## Locating a crystal with a set effective electron mass among crystals of space group P-6m2

Among 9 crystals of space group P-6m2, an effective electron mass of 0.27 mₑ, within 0.02 mₑ, is sought. Each candidate is calculated in turn with r2SCAN in VASP. Earlier calculations give the minimum direct gap for each candidate, as follows.

```
candidate,minimum direct gap (eV)
SrCaPt2O6,2.26
Y2Te2O,1.31
KSrGeO3F,3.27
CuAgBi2O4,1.58
Al2GaInN4,2.15
CsCa4AsO3,2.22
Ca4As2Se,0.56
KSrCO3F,4.72
Y2ScAlO6,3.59
```

Among crystals of space group P-6m2, those with a larger minimum direct gap have mostly had a larger effective electron mass in earlier results, and the search uses this. The search starts with CsCa4AsO3, which gives 0.42 mₑ. Too high. Next is a crystal with a smaller minimum direct gap: Y2Te2O, at 1.31 eV. It gives 0.54 mₑ. Contrary to the rule of thumb, the result for Y2Te2O moved away from the target, which shows that minimum direct gap is not all that counts. Because the last result is too high, Ca4As2Se is chosen next for its smaller minimum direct gap, 0.56 eV. It yields 0.26 mₑ. That is close enough to the target, and this crystal is the one looked for.